This problem asks for the biaxial strain in its plane that brings the mean nearest-neighbour distance of ZrS2 (single layer) to 2.5777 Å, within 0.0010 Å. Each run is a SevenNet-l3i5 calculation in SevenNet. A run may be performed at each of the settings -1.5, -0.75, 0, +0.75 and +1.5 %, but at no other setting.

The initial calculation at 0 % yields 2.5812 Å.

It is known that stretching a crystal usually moves its atoms apart. As the value so far is too high, the next setting lies on the side this indicates, and the run at -1.5 % gives 2.5700 Å.

Taking the last two runs and assuming a straight line, the target is expected near -0.47 %. The nearest possible setting is -0.75 %, and it gives 2.5755 Å.

No available setting meets the target of 2.5777 Å. The neighbouring settings -0.75 % and 0 % bracket it, yet both results fall outside the tolerance. The nearest is -0.75 %, at 2.5755 Å, and linear interpolation between the two places the target at about -0.46 %.